Finding the strain along [0001] under uniaxial stress that gives Hg4Te2SeS (P3m1) a desired volume per atom

Here the question is at which strain along [0001] under uniaxial stress the volume per atom of Hg4Te2SeS (P3m1) comes to 33.07 Å³ (within 0.02 Å³). Calculations with PBE in SIESTA provide the answer. Runs are available at 0, +0.8, +1.6 and +2.4 % and at no other settings.

A first run at 0 % returns 32.83 Å³. The value so far is too low. Since stretching a crystal usually gives it more volume, the next run moved to +1.6 %, which gave 33.06 Å³. The result falls within the tolerance, so this setting is the one we keep.